Sought: one of 12 crystals that contain nitrogen with an effective hole mass of 0.348 mₑ, within 0.050 mₑ. Candidates are calculated one at a time with PBEsol in GPAW 26.7.0.

Earlier calculations provide the band gap listed below for each candidate.

```
candidate     structure  band gap (eV)
Zn4Si2GeSnN8         P1          1.873
ScN            P6_3/mmc          0.331
Zn3N2O8          P2_1/c          2.998
Sc3BN4               Pm          0.677
Al3In2B3N8           Pm          1.887
ZrSi3Ge2N8           Pm          2.438
Y2ScAl3N6          P3m1          2.364
B6PN5              P31m          3.392
Al2InN3          Cmc2_1          2.243
SiGeSn2N4            Cm          0.624
Sc2AlN3            C2/c          0.445
Sc4InN5            C2/m          0.690
```

Within crystals that contain nitrogen, earlier results show band gap and effective hole mass mostly rising together, a larger band gap with a larger effective hole mass. This guides the search.

The search starts with Sc3BN4, which gives 0.927 mₑ. The value lies above the target, so ScN is chosen for its smaller band gap, 0.331 eV. It yields 0.334 mₑ. This meets the target within the tolerance, so the search ends here with this crystal.